Objective: the biaxial strain in the (001) plane at which Ti8CN3 (C222) has a volume per atom of 12.710 Å³, to within 0.030 Å³. Method: PBEsol as implemented in VASP. Calculations are available only at the following settings: 0, +1.2, +2.4 and +3.6 %.

An initial run at 0 % gives 12.514 Å³. The current value is too low. Since stretching a crystal usually gives it more volume, the next run uses +2.4 % and gives 12.887 Å³. From a straight line through the last two runs, the target lies at about +1.3 %. The run at +1.2 %, the closest available setting, gives 12.697 Å³. This meets the target of 12.710 Å³ within tolerance, and the search stops.